Here we search for a mean nearest-neighbour distance of 1.82 Å, within 0.02 Å, among 14 crystals of space group Imm2. Candidates are calculated one at a time with PET-OMat-S in UPET 0.3.1. The table below lists the mean atomic mass of each candidate, which is already known.

| candidate | mean atomic mass (u) |
|---|---|
| CrWN2 | 66 |
| Sc2GaBN4 | 28 |
| Si3GeSn2 | 66 |
| Zr3HfN4 | 64 |
| TiNb3N2 | 59 |
| TaSi2Ge2C | 66 |
| Al2GaIn2P5 | 51 |
| HfNbMoN3 | 68 |
| Ti2CN | 30 |
| Al2CoPt2 | 101 |
| Hf2NbCN2 | 82 |
| Ga5Sb3As2 | 86 |
| Cd3Pb2SeS4 | 96 |
| In3Sb2P | 103 |

We pick candidates with one trend in mind. In earlier results for crystals of space group Imm2, a higher mean atomic mass mostly came with a larger mean nearest-neighbour distance. We start with CrWN2. Its mean nearest-neighbour distance is 2.09 Å. The result is above the target. We therefore pick a crystal with a lower mean atomic mass, Al2GaIn2P5 (51 u), and get 2.42 Å. The result for Al2GaIn2P5 moved away from the target, against the rule of thumb. So the mean atomic mass is not all that counts. We continue the search. Since we are above the target, we move to a lower mean atomic mass and try Sc2GaBN4, with a mean atomic mass of 28 u. This gives 1.82 Å. This lies within the tolerance of the target, so we have found our crystal.